## Among crystals of space group Cm, a crystal with the wanted minimum direct gap

Out of 9 crystals of space group Cm, we want the one with a minimum direct gap of 1.0 eV within 0.1 eV. The minimum direct gap comes from HSE06@PBE calculations in GPAW, done candidate by candidate. The crystal structures were relaxed beforehand with r2SCAN, not with the method used for these values.

Below is the mean atomic mass of each candidate, known before the search starts.

| candidate | mean atomic mass (u) |
|---|---|
| Sn4Se5S3 | 80.5 |
| Cd5HgSeS5 | 83.5 |
| Al3Ga3Sb4As2 | 77.2 |
| CdHgS2 | 94.3 |
| AlIn3N4 | 53.4 |
| AlGaInN3 | 42.3 |
| Zn2Al3InO8 | 32.5 |
| Al3In2BN6 | 33.8 |
| MgZnCd2Se4 | 78.8 |

Earlier results tell us that for crystals of space group Cm, the minimum direct gap is mostly smaller when the mean atomic mass is higher. That guides the choice here.

We begin with Al3In2BN6 and obtain 2.7 eV. The result is above the target. We move to a higher mean atomic mass and pick Al3Ga3Sb4As2 (77.2 u), which gives 1.0 eV. This is within the tolerance, so the search ends with this crystal after two runs.